### Finding the biaxial strain in the (0001) plane that gives a target mean nearest-neighbour distance for Ga3InO6 (R3)

Target: mean nearest-neighbour distance of Ga3InO6 (R3) equal to 1.927 Å within 0.002 Å, varying biaxial strain in the (0001) plane. Method LDA, code VASP. Only -1.5, 0, +1.5 and +3 % can be run, and nothing in between.

A first run at 0 % yields 1.940 Å.

Current result: too high. Stretching a crystal usually moves its atoms apart, so the correction points one way, and −1.5 % is the next run. It gives 1.927 Å. The target was 1.927 Å, and this result is within the tolerance, which ends the search.